## Zr3HfN4 (C2/m): finding the right share of N replaced by C for a target lattice parameter b

Goal for Zr3HfN4 (C2/m): find the share of N replaced by C at which its lattice parameter b reaches 3.2695 Å, within 0.0010 Å. We calculate this with SevenNet-0 in SevenNet. The available settings are limited to 0, 6.25, 12.5 and 25 %, and the answer must be sought among these.

We started at 12.5 % and got 3.2565 Å. Too low so far. To see which direction helps, a second run at 6.25 %: 3.2510 Å. A straight line through the last two runs hits the target at about 27.3 %. The nearest available setting is 25 %, which gives 3.2698 Å. That is within the tolerance, so the search stops here after three runs.